Which of 9 crystals that contain silicon has an elastic constant C12 of 50 GPa, within 6 GPa? You calculate the elastic constant C12 for one candidate at a time with vdW-DF-C09 in SIESTA. For each candidate we already know the volume per atom from previous calculations, as the table shows.

| candidate | volume per atom (Å³) |
|---|---|
| ZnSiN2 (R3m) | 10.56 |
| CdMoSiO6 (P312) | 11.17 |
| Ni3Si (Cu3Au type) | 10.44 |
| SiSn (zinc blende) | 27.64 |
| CaSiF6 (Fm-3m) | 15.26 |
| HfPtSi (half-Heusler) | 18.54 |
| NaSr2SiI (P4mm) | 40.09 |
| Fe3Si (Cu3Au type) | 11.11 |
| SiGe (zinc blende) | 21.88 |

The choice follows a trend from earlier results for crystals that contain silicon. Where the volume per atom is larger, the elastic constant C12 is mostly lower.

The first candidate is SiSn, and its elastic constant C12 comes out as 39 GPa.

That is too low, so the next candidate has a smaller volume per atom: SiGe, with 21.88 Å³. It gives 50 GPa.

That matches the target of 50 GPa, and the search ends after two runs.